Finding the strain along [001] under uniaxial stress that gives Mn2TeSe (P4/mmm) a wanted band gap

Our aim is to tune the strain along [001] under uniaxial stress until the band gap of Mn2TeSe (P4/mmm) equals 0.278 eV within 0.008 eV, with every step computed using PBEsol in GPAW. Before these calculations, the crystal structures had been relaxed with a different method, namely r2SCAN. The settings available for the runs are limited to -3, -1.5, 0 and +1.5 %.

We begin at −3 %, where the calculation yields 0.333 eV. With the first setting at the end of the range giving a value that is too high, there is only one direction left in which to look. The search therefore continues with −1.5 %, which yields 0.275 eV. The result is close enough to the target value of 0.278 eV to fall within the tolerance, and the search is complete after two runs. The runs, interpolated, put the setting for exactly 0.278 eV at approximately −1.58 %.